Finding the share of N replaced by C that sets the lattice parameter c of TaNbN2 (P-6m2)

Question: at which share of N replaced by C does the lattice parameter c of TaNbN2 (P-6m2) reach 5.3020 Å, within 0.0100 Å? We answer this with PBEsol calculations in the unnamed plane-wave code. The list of possible settings is fixed: 0, 25, 50, 75 and 100 %. Runs at other settings are not possible.

The search begins at 75 %, with a result of 5.3737 Å. This is too high. One run does not show which way to go, so we try 50 % next. It gives 5.4429 Å. Wrong direction. A run at 100 %, on the other side, gives 5.3077 Å. That is within the tolerance of the target. The search ends here.

Below is a record of each run. The first row is the first run made.

```
share replaced (%)   c (Å)
75                  5.3737
50                  5.4429
100                 5.3077
```